We want the strain normal to the plane of ZrHfTiN3 (P3m1) to come to −2.4 %, within 0.2 %, by changing the biaxial strain in the (0001) plane. Calculations with PBEsol in VASP show when it does. Keep in mind that runs can be done at -3, -1.5, +1.5 and +3 % and nowhere in between.

Start with +1.5 %: the result is −1.2 %. Because a crystal that is stretched in a plane usually gets thinner across it, a value that is too high points to +3 %. That run gives −2.4 %. That is close enough to the target of −2.4 %, and we are done after two runs.